**Candidates among crystals of space group R-3c for a specified density of states near the Fermi level**

This brief looks among 10 crystals of space group R-3c for one with a density of states near the Fermi level of 1.12 states/eV per atom, with a tolerance of 0.03 states/eV per atom. Runs use PBE in VASP, one candidate at a time. Earlier calculations give the mean nearest-neighbour distance of each candidate:

| candidate | mean nearest-neighbour distance (Å) |
|---|---|
| Mn2S3 | 2.28 |
| KNaBr3 | 3.00 |
| LiBiS3 | 2.46 |
| Zr3O | 2.28 |
| Ni3C | 1.88 |
| PrTiO3 | 2.09 |
| LiWO3 | 1.98 |
| Fe2O3 | 1.90 |
| ZnWO3 | 2.03 |
| KLiBr3 | 2.85 |

Earlier results for crystals of space group R-3c show that those with a larger mean nearest-neighbour distance mostly have a higher density of states near the Fermi level. I use this to guide the choice. My first run is for Mn2S3. The density of states near the Fermi level is 0.52 states/eV per atom. That is too low, so I turn to a crystal with a larger mean nearest-neighbour distance: KNaBr3, at 3.00 Å. It gives 1.26 states/eV per atom. Drawing a straight line through the last two points, I expect the target at a mean nearest-neighbour distance of roughly 2.86 Å. I pick KLiBr3 (2.85 Å) and get 1.10 states/eV per atom. That puts it within the tolerance of the target, so this is the crystal sought, found after three runs.